The task is to pick, from 11 crystals of four elements, a crystal with an effective electron mass of 0.136 mₑ within 0.020 mₑ. We calculate the effective electron mass with r2SCAN in VASP, one candidate at a time. The table below lists the minimum direct gap of each candidate, taken from earlier calculations.

```
candidate           minimum direct gap (eV)
Ba3ZrTi2O9 (Cmmm)                      2.60
LaTaPb2O6 (Fm-3m)                      2.07
MgCd2HgS4 (P3m1)                       1.18
Mg4PbTe4Se (R3m)                       1.86
Zn2Ge2N3Cl3 (R3)                       1.69
Ca2Mg4Bi3Sb (P3m1)                     1.38
SrCaHf2O6 (P4mm)                       4.62
Ca8Bi3SbO2 (Amm2)                      1.51
GaInCdS4 (P222)                        2.00
ZrTeH2O6 (R-3)                         3.89
K2NbSbO6 (Amm2)                        2.26
```

For crystals of four elements, a larger minimum direct gap mostly goes with a larger effective electron mass, as earlier results show. We use this to choose among the candidates.

For Ba3ZrTi2O9, the first candidate, the result is 0.689 mₑ.

Being above the target, this points to a smaller minimum direct gap, so we try MgCd2HgS4 at 1.18 eV. It yields 0.148 mₑ.

This is the crystal we wanted, and the search ended after two runs.